Thickness of a film with (110) faces required for a given mean nearest-neighbour distance of AlN (zinc blende)

Calculations with r2SCAN+rVV10 in the unnamed plane-wave code were used to establish at which thickness of a film with (110) faces the mean nearest-neighbour distance of AlN (zinc blende) comes to 1.8396 Å, with a tolerance of 0.0020 Å. Calculations are available only at 4.6, 9.3, 13.9 and 18.6 Å.

The first run, at 4.6 Å, gave 1.8154 Å. A value that was too low was obtained with the first run, which used an extreme setting. Settings on one side only are left to be tried. 9.3 Å was run next and yielded 1.8400 Å. This lies within the tolerance, and the search was completed.